Searching crystals that contain iridium for a wanted density of states near the Fermi level

The question was which of 9 crystals that contain iridium had a density of states near the Fermi level of 0.233 states/eV per atom, within 0.040 states/eV per atom. We calculated the density of states near the Fermi level one candidate at a time, with PBEsol in VASP. The table shows the mean nearest-neighbour distance of the candidates, as found in earlier calculations.

```
candidate          mean nearest-neighbour distance (Å)
TiIr3 (I4/mmm)                                  2.7132
Ti6PdIr (P-6m2)                                 2.7028
Al5CoCuIrRu2 (Pm)                               2.5136
AgIr (R-3m)                                     2.7322
Ti4FeNiIr2 (R-3m)                               2.6037
Pd3Pt2IrSi3 (Pm)                                2.4048
Co7Ir3 (P3m1)                                   2.4776
MnAl2Pt4Ir (R-3m)                               2.5479
SrIrAs (P6_3/mmc)                               2.7042
```

We relied on a trend seen in crystals that contain iridium. Where the mean nearest-neighbour distance was larger, the density of states near the Fermi level was mostly higher too. The next candidate was picked on that basis.

1. A first calculation on MnAl2Pt4Ir gave a density of states near the Fermi level of 0.596 states/eV per atom.
2. That was too high. So a crystal with a smaller mean nearest-neighbour distance came next: Pd3Pt2IrSi3, with 2.4048 Å. It gave 0.252 states/eV per atom.

That was within the tolerance, so this crystal was the one sought. No more crystals were tried.